### Picking a crystal from crystals that contain gold to match a set effective electron mass

I want to find, among 11 crystals that contain gold, one with an effective electron mass of 0.505 mₑ within 0.060 mₑ. Each candidate is calculated separately with PBE in GPAW 26.7.0. Before these calculations, I relaxed the crystal structures with PBEsol.

I start from the minimum direct gaps found in earlier calculations, listed here for each candidate.

```
candidate   structure  minimum direct gap (eV)
Ti2AlAuO6        Pmm2                     1.42
Au4AsF          P-43m                     0.30
Cu2AuI3          P3m1                     0.63
K2AuCl3         P-3m1                     1.43
K4AgAuSbAs         Cm                     1.20
Na6InAuS4         R-3                     1.07
K2AuAs           Cmcm                     1.00
K6InAuS4          R-3                     0.87
Li2AuAsO4       P-42m                     0.49
Li2AuCl3        P-3m1                     1.99
LiIn2AuSe4        I-4                     0.39
```

Among crystals that contain gold, a larger minimum direct gap has mostly gone with a larger effective electron mass in earlier results, and this guides my choice. For Cu2AuI3, my first candidate, I obtain 0.114 mₑ. Since that falls short, I pick K2AuAs, with the larger minimum direct gap of 1.00 eV. Its result is 0.284 mₑ. A linear estimate from the last two results gives a minimum direct gap of about 1.48 eV. The closest remaining candidate is K2AuCl3 (1.43 eV), which yields 0.563 mₑ. With this I have found the crystal for the target of 0.505 mₑ after three runs.